### Screening films that contain selenium for a target ionisation energy

This brief searches 14 films that contain selenium for an ionisation energy of 5.786 eV within 0.060 eV. Candidates are calculated one by one with PBEsol in VASP.

The table sets out the mean nearest-neighbour distance of every candidate, as known from earlier calculations.

\begin{tabular}{lrrr}
\hline
candidate & crystal structure & film & mean nearest-neighbour distance (Å) \\
\hline
Rb2Se(111) & antifluorite & 18.4 Å & 3.4399 \\
MgSe(001) & rock salt & 13.6 Å & 2.6774 \\
Cd2TeSe(11-20) & R3m & 4.5 Å & 2.6192 \\
Cd4Te2SeS(010) & Cm & 4.4 Å & 2.5652 \\
YInTeSe(11-20) & R3m & 6.3 Å & 2.8345 \\
Zn4CdSe5(11-20) & R3m & 6.1 Å & 2.4186 \\
Zn2SeS(110) & – & 8 Å, S at the surface & 2.3177 \\
BaSeO3(010) & P2\_1/m & 8.5 Å & 1.8976 \\
MgZn3CdSe5(11-20) & R3m & 6.1 Å & 2.4303 \\
NaInSe2(11-20) & R-3m & 9.9 Å & 2.7029 \\
Zn5TeSeS3(100) & Imm2 & 7.9 Å & 2.3331 \\
MgHgTeSe(11-20) & R3m & 6.7 Å & 2.6216 \\
Bi2SeO2(100) & I4/mmm & 3.9 Å & 2.2696 \\
OsSe2(010) & Pnnm & 6.0 Å & 2.3849 \\
\hline
\end{tabular}

Earlier results for films that contain selenium show that those with a larger mean nearest-neighbour distance mostly have a lower ionisation energy, which guides the choice.

1. The first candidate is MgSe(001), with an ionisation energy of 5.304 eV.
2. As the value is below the target, MgZn3CdSe5(11-20) is chosen next for its smaller mean nearest-neighbour distance of 2.4303 Å. It yields 5.810 eV.

This crystal is the one sought, and the search ends.